Finding a wanted mean nearest-neighbour distance among crystals of space group P2_1

Among 15 crystals of space group P2_1, one is sought whose mean nearest-neighbour distance equals 2.5599 Å within 0.0200 Å. Each candidate is calculated in turn with PBEsol in GPAW. Before the search, the mean atomic mass of all candidates is known. The values are given below.

| candidate | mean atomic mass (u) |
|---|---|
| CoNiSi2 | 43.45 |
| CoPtGe2 | 99.82 |
| Pt2Bi3P | 174.68 |
| Al2CuPt | 78.15 |
| Ru2SiGe | 75.71 |
| LiAgSe | 64.59 |
| NbGaSi2 | 54.70 |
| Pt2BiP3 | 115.34 |
| Ir2SbAsS2 | 107.54 |
| MnFeGe2 | 64.01 |
| SiGeN2O | 28.95 |
| Mn2SiGe | 52.65 |
| Co2GeSeS2 | 55.60 |
| Pd2SiGe | 78.39 |
| ScTaO4 | 48.32 |

For crystals of space group P2_1, earlier results show a general trend: where the mean atomic mass is higher, the mean nearest-neighbour distance is mostly larger. This trend guides the choice.

The first calculation is made for Ir2SbAsS2 and yields 2.3939 Å. This is too low, so the next candidate should have a higher mean atomic mass: Pt2BiP3, with 115.34 u. It gives 2.3601 Å. The result for Pt2BiP3 moved away from the target, against the rule of thumb, so the mean atomic mass is not the only factor that matters. The search continues. Since the result is below the target, a crystal with a higher mean atomic mass is chosen next. This is Pt2Bi3P, whose mean atomic mass is 174.68 u, and its result is 2.5738 Å. This is close enough to the target of 2.5599 Å, and the search among the crystals ends here.